The task is to find an effective electron mass of 0.059 mₑ, within 0.010 mₑ, among 9 crystals of space group P3m1 that contain tellurium. Candidates are calculated one at a time using PBE in VASP 6.6.1.

Earlier calculations already provide the band gap for every candidate, listed here.

```
candidate      band gap (eV)
Mg6TeSe5                 1.6
Mg2Cd4TeS5               0.4
Ge8Sn4Te8SeS3            0.5
Cd5PbTe5Se               0.5
Zn6TeSe5                 0.4
Ba2TeO                   1.3
Mg2Cd2HgTe5              0.3
Mg5PbTe5Se               1.5
Cd3Pb3Te4Se2             0.6
```

Earlier results for crystals of space group P3m1 that contain tellurium show that those with a larger band gap mostly have a larger effective electron mass. This guides the choice of candidates.

First, Ba2TeO: the result is 0.348 mₑ. To bring the value down, the next candidate has a smaller band gap. This is Cd3Pb3Te4Se2 at 0.6 eV, giving 0.344 mₑ. The result exceeds the target. We move to a smaller band gap and take Mg2Cd2HgTe5 (0.3 eV), which yields 0.057 mₑ. That meets the target of 0.059 mₑ within the tolerance. The search ends here, after three runs.